Matching a set formation energy across crystals that contain cadmium

The search covers 14 crystals that contain cadmium. Its aim is a formation energy of -0.61 eV/atom, within 0.07 eV/atom. Each step is one calculation with MACE-MPA-0 in MACE.

The table below lists one value per candidate. That value is the volume per atom, taken from earlier calculations.

| candidate | structure | volume per atom (Å³) |
|---|---|---|
| Cd4SnTeS4 | R3m | 23.055 |
| Mg2Zn5CdO8 | Cm | 12.850 |
| Mg2Cd2SiGeO8 | Imm2 | 11.399 |
| CdCu2SiO4 | P-3m1 | 12.113 |
| CdPb3 | Cu3Au type | 29.682 |
| Li6In5Cd | P3m1 | 19.854 |
| CdSiH2O4 | Pm | 8.617 |
| Mg6CdTe5Se2 | R3m | 32.547 |
| Mg2Zn3CdO6 | Pm | 10.583 |
| MnCdTeSe | I-4m2 | 31.327 |
| ZnCd2SeS2 | P3m1 | 25.429 |
| CdSnN2 | R3m | 16.269 |
| Cd4Hg2Te5S | P3m1 | 35.268 |
| Cd4HgTe3S2 | Cm | 32.279 |

This search draws on earlier results for crystals that contain cadmium. In those, the formation energy was mostly higher when the volume per atom was larger. The next candidate is chosen accordingly. The search starts with Mg2Zn3CdO6. The result is -1.82 eV/atom. The target is higher. Hence ZnCd2SeS2 is tried, whose volume per atom is larger at 25.429 Å³. Its value is -0.64 eV/atom. The crystal matches the target within the tolerance. No further candidates are needed.